The question addressed is at which share of Ti replaced by Hf the volume per atom of ZrTi3O8 (C222) comes to 14.4 Å³, within 0.1 Å³. It is answered with MACE-MPA-0 calculations in MACE. Only the settings 0, 33.3, 66.7 and 100 % are available for runs.

At 0 %, a value of 12.6 Å³ is obtained in the first run. The first run was made at one end of the available settings, and its value was too low. Only settings on one side remain, so 66.7 % was run next. It gave 13.8 Å³. The change was in the right direction but too small. A further step to 100 % is made and gives 14.4 Å³. This lies within the tolerance of the target, and the search is stopped here.